Here we search for one setting. What pressure brings the minimum optical phonon frequency of AlSb (R-3m) to 69 cm⁻¹? We accept any result within 1 cm⁻¹. The runs use VASP with PBEsol. Keep in mind that we cannot pick any setting we like. Runs exist for 0, 2, 4 and 8 GPa and nothing else.

First try: 0 GPa. This gives 61 cm⁻¹. We started at the extreme setting. The value was too low. So we can only move in one direction, and 4 GPa comes next. It gives 75 cm⁻¹.

Fit a straight line to the last two points. The target falls at roughly 2.3 GPa. So we run at 2 GPa, the nearest setting. We get 68 cm⁻¹. The result lies within the tolerance. The search is over after three runs.